This section determines the biaxial strain in the (110) plane at which Ni4N (Pm-3m) has a density of 8.64 g/cm³, within 0.01 g/cm³, using LDA in VASP 6.6.1. For this search, the permitted settings are -1, -0.5, 0, +0.5 and +1 % and no others.

A first run at 0 % results in 8.57 g/cm³. Because stretching a crystal usually lowers its density, a value that is too low calls for a move toward -0.5 %. The run there gives 8.60 g/cm³.

From a linear estimate through the last two runs, the target lies at about -1.17 %. The closest setting, -1 %, gives 8.63 g/cm³. This lies within the tolerance, and the search ends here.